This page tracks a search: what pressure brings the volume per atom of H9C14NO (P2_1/c) to 8.49 Å³, to within 0.08 Å³? The calculations use rVV10 in VASP 6.6.1. We pick the answer from 0, 1.5, 3, 4.5 and 6 GPa, because those are the only settings we can run.

At 0 GPa, the first calculation yields 9.13 Å³. So far the result is too high. We know that pressure lowers the volume per atom, so the next run uses 3 GPa and gives 8.11 Å³. A straight line through the last two points meets the target at roughly 1.9 GPa. At 1.5 GPa, the nearest setting, we get 8.50 Å³. The result falls within the tolerance, and we stop after three runs.